## Finding the share of S replaced by Te that gives NbAg3S4 (P-43m) a chosen electronic permittivity

Goal: an electronic permittivity of 6.8 for NbAg3S4 (P-43m), within 0.1, by choosing the share of S replaced by Te. Method: PBEsol, run in VASP. Only the settings 0, 25, 50 and 75 % are open to us.

The first run, at 75 %, gives 7.6.
The search starts at the edge of the range of settings. That first value is already too high. So every remaining candidate lies on one side. Next comes 25 %. The result is 6.0.
A linear estimate from the last two runs points to about 50 %. The closest setting we can use is 50 %. The result there is 6.8.
That result is close enough to the target of 6.8. The search stops here.